The task is to find, among 8 crystals of space group Pmn2_1 that contain germanium, one with a maximum zone-centre phonon frequency without LO shift of 395.1 cm⁻¹ to within 7.0 cm⁻¹. I run PBEsol in VASP for one candidate after another. I start from the known mean atomic mass of the candidates, listed here.

```
candidate   mean atomic mass (u)
Si3Ge                         39
Ti2CoAuGe2                    83
NiRuGe2                       76
NiPdSiGe                      66
Ni2SiGe                       55
FeNiGe2                       65
HfGeO4                        53
NiRuSiGe                      65
```

For crystals of space group Pmn2_1 that contain germanium, earlier results link a higher mean atomic mass to a lower value of maximum zone-centre phonon frequency without LO shift in most cases. I pick candidates with this in mind. For NiPdSiGe, the first candidate, the maximum zone-centre phonon frequency without LO shift comes out as 346.5 cm⁻¹. The result is below the target. Next is FeNiGe2, with a lower mean atomic mass of 65 u, which gives 316.3 cm⁻¹. The rule of thumb fails for FeNiGe2: its result is further from the target. So the mean atomic mass does not settle it, and I keep searching. A value that is too low calls for a lower mean atomic mass, so Ni2SiGe, whose mean atomic mass is 55 u, is calculated next, giving 396.0 cm⁻¹. The result lies within the tolerance, so this crystal is the one sought.